Strain along [100] under uniaxial stress as a control on the mean nearest-neighbour distance of HfTi2CN2 (Imm2)

This search targets a mean nearest-neighbour distance of 2.1368 Å, within 0.0006 Å, for HfTi2CN2 (Imm2). The variable is the strain along [100] under uniaxial stress, and PBEsol calculations in Quantum ESPRESSO 7.5 supply each value. We restrict the runs to -1, -0.5, 0, +0.5 and +1 %, and no intermediate settings are computed.

At 0 %, the first calculation yields 2.1338 Å. The search now has a value that is too low. Because stretching a crystal usually moves its atoms apart, it turns to +0.5 %, and this run produces 2.1365 Å. That meets the target: at +0.5 %, the result is 2.1365 Å, after two runs in all.